## Identification of a crystal with a specified density of states near the Fermi level among crystals that contain barium

WC calculations in SIESTA are used to identify, among 8 crystals that contain barium, a crystal whose density of states near the Fermi level equals 0.71 states/eV per atom within 0.02 states/eV per atom. One candidate is calculated at a time. The crystal structures were not relaxed in these calculations but taken from a prior relaxation with PBEsol.

The table below lists the previously known mean atomic mass of each candidate.

| candidate | structure | mean atomic mass (u) |
|---|---|---|
| BaCoO3 | P6_3/mmc | 48.9 |
| BaLi2Ga2 | I4/mmm | 58.1 |
| BaCo2As2 | I4/mmm | 81.0 |
| Ba2TiFeO6 | P4/mmm | 47.4 |
| BaPbO3 | cubic perovskite | 78.5 |
| BaSrSi4 | I-4m2 | 56.2 |
| BaSrNb2O6 | Fm-3m | 50.7 |
| Ba2CuWO6 | Fm-3m | 61.8 |

In previous results for crystals that contain barium, the mean atomic mass and the density of states near the Fermi level tend to rise together, so a higher mean atomic mass is taken to indicate a higher density of states near the Fermi level when candidates are selected.

The search begins with BaLi2Ga2, for which a density of states near the Fermi level of 0.39 states/eV per atom is calculated.

Since this result is too low, a crystal with a higher mean atomic mass is selected next: BaCo2As2, with 81.0 u, which gives 0.87 states/eV per atom.

The target is estimated at a mean atomic mass of about 73.4 u by a straight line through the last two points, and BaPbO3, with 78.5 u, is the closest remaining choice. It gives 0.43 states/eV per atom.

The wanted crystal could not be located among the candidates examined. It is inferred from the results and the governing rule that its mean atomic mass lies between 78.5 u and 81.0 u, a range in which no untried candidate is found. Across the three runs performed, the closest value, 0.87 states/eV per atom, was computed for BaCo2As2.